# Finding a crystal with a chosen density among crystals that contain silicon

Among 12 crystals that contain silicon, I looked for one with a density of 7.768 g/cm³, within 0.200 g/cm³. I calculated the density with PBEsol in VASP, one candidate at a time. The mean atomic mass of each candidate was already known. I list it below.

```
candidate   structure  mean atomic mass (u)
ZnSiN2          P-6m2                 30.37
AuSiB        P6_3/mmc                 78.62
Si3PbC4          Pmm2                 42.44
SiGe            P-6m2                 50.36
HfTi2TaSi4       Pmmm                 70.94
Si7Sn3C2           Cm                 48.06
HfTiSiGe         Pmmm                 81.77
Cd2SiGeN4        P2_1                 47.70
TaWSiC           C2/m                101.22
Hf2TaNbSi4       Pmmm                 92.90
LuSiO            R-3m                 73.02
Co6NiPdSi8         R3                 46.46
```

For crystals that contain silicon, the earlier data suggest a pattern: the mean atomic mass and the density mostly rise together. So when I needed a higher density, I looked at candidates with a higher mean atomic mass.

1. For the first candidate, HfTiSiGe, I obtained 8.336 g/cm³.
2. To bring the value down, I turned to a crystal with a lower mean atomic mass. That was AuSiB, at 78.62 u, which gave 9.546 g/cm³.
3. Against the rule of thumb, AuSiB took the value further from the target. The mean atomic mass evidently does not decide everything, but I continued the search. To bring the value down, I turned to a crystal with a lower mean atomic mass. That was HfTi2TaSi4, at 70.94 u, which gave 7.752 g/cm³.

This crystal is the one I was looking for, so the search ends here.